Target: maximum zone-centre phonon frequency without LO shift equal to 901.3 cm⁻¹ within 30.0 cm⁻¹, among 12 crystals that contain tin. Method PBEsol, code Quantum ESPRESSO, one candidate per run. Mean atomic mass is available for all candidates beforehand:

\begin{tabular}{lr}
\hline
candidate & mean atomic mass (u) \\
\hline
BaGaSnH (P3m1) & 82 \\
SnAs (rock salt) & 97 \\
PtSnTe4 (P2/m) & 137 \\
Cd3SnTe4 (P4/mmm) & 121 \\
SnC (P6\_3mc) & 65 \\
SiGeSn2 (R3m) & 85 \\
Si2SnC (Fmm2) & 47 \\
CdSnF6 (R-3) & 43 \\
Si3SnO8 (Immm) & 28 \\
Rb2Sn2O3 (R-3m) & 65 \\
AuSn3 (Cu3Au type) & 138 \\
HfSn3O8 (Cmmm) & 55 \\
\hline
\end{tabular}

The choice is guided by earlier results for crystals that contain tin, where a higher mean atomic mass mostly came with a lower maximum zone-centre phonon frequency without LO shift.

I started with SnC. Result: 648.3 cm⁻¹.

Since the value is too low, a lower mean atomic mass is needed. CdSnF6, with 43 u, gives 584.1 cm⁻¹.

CdSnF6 breaks the expected trend, which shows that mean atomic mass does not account for everything. Since the value is too low, a lower mean atomic mass is needed. Si3SnO8, with 28 u, gives 913.1 cm⁻¹.

This crystal meets the target within the tolerance. Total: three runs.